### Strain normal to the plane of SnO2 (rutile) and the biaxial strain in the (110) plane required for a given value

Which biaxial strain in the (110) plane gives SnO2 (rutile) a strain normal to the plane of 0.79 %, to a tolerance of 0.08 %? Runs with PBE in SIESTA 5.4.2 settle the question. The available runs are limited to the settings -2.4, -1.2, +1.2 and +2.4 %.

At +2.4 %, the starting point, the result is −0.71 %. The search has so far produced a value that is too low. Because a crystal that is stretched in a plane usually gets thinner across it, it proceeds to −1.2 %, where the result is 0.38 %. The straight line through the two most recent results meets the target at about −2.6 %. The nearest possible setting is −2.4 %, and it gives 0.79 %. The result meets the target within the tolerance, and the search stops here, after three runs.